### Screening point defects in crystals that contain nitrogen for a target defect formation energy

Out of 12 point defects in crystals that contain nitrogen, one is sought whose defect formation energy equals 2.74 eV within 0.40 eV. The defect formation energy is computed candidate by candidate with PBEsol in Quantum ESPRESSO. For each candidate, earlier calculations provide the maximum shift of a host atom. They are summarised below.

```
candidate	crystal structure	defect	max. shift of a host atom (Å)
Zr3TiN4	Pm-3m	Ti-on-Zr antisite, cell of 32 atoms	0.056
Nb2VCN2	I4/mmm	Nb-on-V antisite, cell of 30 atoms	0.066
TiMoN2	P-3m1	Ti-on-Mo antisite, cell of 36 atoms	0.032
NbMo2CN2	P-6m2	C interstitial, cell of 25 atoms	0.718
YScAl2In2N6	P3m1	N vacancy (site 2 of 6), cell of 35 atoms	0.195
ScAlInN3	P3m1	Sc-on-In antisite (site 1 of 2), cell of 36 atoms	0.059
YScInN3	P3m1	N interstitial, cell of 25 atoms	0.633
GaAlN2	Pmc2_1	Al vacancy, cell of 31 atoms	0.223
Ga3InN4	P3m1	Ga vacancy (site 2 of 3), cell of 31 atoms	0.230
HfTa2Nb3N6	Amm2	Nb vacancy (site 1 of 3), cell of 23 atoms	0.074
Ti2SnBrN3	P4/mmm	N vacancy (5-fold site), cell of 27 atoms	0.763
Al2Ga3N5	Cm	Ga vacancy (site 1 of 3), cell of 29 atoms	0.194
```

Earlier work on point defects in crystals that contain nitrogen links the maximum shift of a host atom to the defect formation energy. Where the maximum shift of a host atom is larger, the defect formation energy is mostly higher as well. This guides the selection. For the first candidate, the Sc-on-In antisite in ScAlInN3, the defect formation energy is -3.65 eV. Since the result is too low, a candidate with a larger maximum shift of a host atom is chosen. The N interstitial in YScInN3 has a maximum shift of a host atom of 0.633 Å and gives 2.65 eV. It meets the target of 2.74 eV within the tolerance. The search ends after two runs.